**Searching crystals of space group P3m1 that contain carbon for a target elastic constant C13**

To identify which of 8 crystals of space group P3m1 that contain carbon has an elastic constant C13 of 121 GPa within 5 GPa, we calculate the candidates one at a time with PET-MAD-S 1.6 in UPET 0.3.1.

The following table gives the formation energy of each candidate as obtained in earlier calculations.

| candidate | formation energy (eV/atom) |
|---|---|
| Hf2NbC2N | −1.2381 |
| Si4SnPbC4 | 0.2821 |
| Hf3Mo3C2N4 | −0.7744 |
| HfSi2C3 | −0.1796 |
| Si7SnC8 | −0.1216 |
| In2CS | 0.0867 |
| Nb4CS3 | −0.8735 |
| Nb2Mo2CN3 | −0.7000 |

Among crystals of space group P3m1 that contain carbon, a higher formation energy mostly goes with a lower elastic constant C13 in earlier results. We use this trend to choose the next candidate.

A first calculation for Si7SnC8 gives 60 GPa. To bring the value up, we select Nb2Mo2CN3, whose formation energy of −0.7000 eV/atom is lower, and obtain 135 GPa. Being above the target, this points to a crystal with a higher formation energy, and HfSi2C3, at −0.1796 eV/atom, yields 88 GPa. Search terminated without result. From the results so far and the search rule, the sought crystal should have a formation energy between −0.7000 eV/atom and −0.1796 eV/atom. None of the untried candidates falls in this interval. Closest value obtained: 135 GPa, for Nb2Mo2CN3.